**Finding the strain along [001] under uniaxial stress at which MoSi2 (I4/mmm) reaches a target volume per atom**

In this protocol the strain along [001] under uniaxial stress is varied until the volume per atom of MoSi2 (I4/mmm), calculated with PET-MAD-S 1.6 in UPET, matches 13.40 Å³ within 0.02 Å³. The setup permits computations at -2.4, -1.2, 0, +1.2 and +2.4 %, and no further settings are included in the series.

The search opens with a run at 0 %, which gives 13.29 Å³.

As the current result is too low and stretching a crystal usually gives it more volume, the search continues on the side this indicates, with +2.4 %. That run gives 13.51 Å³.

Fitting a straight line to the last two results suggests a setting of about +1.2 %. The run at +1.2 %, which is closest to this estimate, gives 13.41 Å³.

The result therefore agrees with the target of 13.40 Å³ within the tolerance, and no further runs are needed.

Below, the runs are listed one by one in the order in which they were made.

```
strain (%)  volume per atom (Å³)
0                          13.29
2.4                        13.51
1.2                        13.41
```